Selecting from point defects in crystals that contain selenium by change in volume per atom

This entry records a search among 9 point defects in crystals that contain selenium for one with a change in volume per atom of -0.833 %, within 0.100 %. Candidates are calculated one after another with PBE+D3(BJ), using VASP.

Earlier calculations give the following distance to the site's neighbours for the candidates:

| candidate | crystal structure | defect | mean distance to neighbours (Å) |
|---|---|---|---|
| NbSnSeS3 | P3m1 | 16.7% Cl | 2.6191 |
| Ga6In6TeSe9S2 | P31m | Bi-doped, cell of 24 atoms | 2.9110 |
| WMo3Se4S4 | R3m | Sb-doped, cell of 24 atoms | 2.7379 |
| TaMoSe3S | P3m1 | 8.33% Cl, +1% biaxial strain in the (0001) plane | 2.5761 |
| MoSeS | R3m | 14.3% Cl | 2.4914 |
| ReW3Se2S6 | Cm | 25% P | 2.4218 |
| Ga4In2Se3S3 | Cm | 8.33% Si | 2.3414 |
| W3MoSe8 | Pmm2 | Cl-doped, cell of 24 atoms | 2.5033 |
| Hf3Ta2Se4S6 | P3m1 | As-doped, cell of 45 atoms | 2.6735 |

For point defects in crystals that contain selenium, previous results suggest that the change in volume per atom is mostly larger when the distance to the site's neighbours is larger, and the candidates are chosen with this in mind.

The first candidate is Bi-doped Ga6In6TeSe9S2, with a change in volume per atom of 1.987 %.

Since this lies above the target, the next candidate is MoSeS with 14.3% Cl, with a smaller distance to the site's neighbours of 2.4914 Å. It gives -0.868 %.

With this result the crystal sought has been found, and the search ends.